We looked for a crystal with a formation energy of -2.534 eV/atom, give or take 0.100 eV/atom, among 12 crystals that contain cobalt. Candidates were calculated one by one with r2SCAN in VASP.

Here is the mean nearest-neighbour distance for each candidate, taken from earlier calculations.

```
candidate      structure  mean nearest-neighbour distance (Å)
NbCo2Ru           P4/mmm                               2.6175
Lu2Ga8Co          P4/mmm                               2.7010
Ti2CoRuSb2           R3m                               2.5537
Co2Si3Ge           Pn-3m                               2.3287
CoCu3           P6_3/mmc                               2.5218
Co2NiRhRu             Cm                               2.5261
Hf2Co             I4/mcm                               2.6696
Co2NiIrSi8          C2/m                               2.3035
LaCoO3              R-3c                               2.0235
Na3In2CoO6          C2/m                               2.1043
VCoSi       half-Heusler                               2.3307
MgZnCo2F10            C2                               1.8959
```

Earlier results for crystals that contain cobalt show that those with a larger mean nearest-neighbour distance mostly have a higher formation energy. This helps decide which candidate to try next.

1. We start with CoCu3, which gives 0.180 eV/atom.
2. Too high. We move to a smaller mean nearest-neighbour distance and try MgZnCo2F10 (1.8959 Å), which gives -2.582 eV/atom.

This crystal is the one we were after, and the search ends.